The question addressed here is which biaxial strain in the (10-10) plane brings the strain normal to the plane of Ga5InN6 (P31m) to −1.3 %, to within 0.1 %, and it is answered by a series of PET-MAD-S 1.6+D3(BJ) calculations with UPET. The setup permits computations at -2, -1, +1 and +2 %, and no further settings are included in the series.

The first run, at +1 %, gives −0.7 %. As the current result is too high and a crystal that is stretched in a plane usually gets thinner across it, the search continues on the side this indicates, with +2 %. That run gives −1.3 %. With this value inside the tolerance, the search is complete after two runs.